Effect of thickness of a film with (10-10) faces on the ionisation energy of LiCl (wurtzite)

At which thickness of a film with (10-10) faces does the ionisation energy of LiCl (wurtzite) reach 7.92 eV, within 0.01 eV? Calculations with r2SCAN in VASP answer this. Structure relaxation was done with PBE prior to the calculations listed here. The data set covers 3.4, 6.8, 10.2 and 13.6 Å and no other settings.

We start at 3.4 Å. This gives 7.98 eV. At the end setting of the first run, the value was too high. So the search can only move one way. 6.8 Å comes next, with a result of 7.92 eV. This is close enough to 7.92 eV. The search is complete.